For Na2S (P6_3/mmc), the pressure was varied to bring the band gap to 2.03 eV, within 0.03 eV. Each run was a PBE calculation in VASP. Because runs were possible at 0, 2, 4 and 8 GPa only, the search was restricted to this set of settings.

I started at 0 GPa, which gave 1.70 eV. Since the first run had been at the end of the available settings and its value was too low, the remaining candidates all lay on one side. Running 4 GPa next gave 2.02 eV. The result was within the tolerance, and the search ended here after two runs.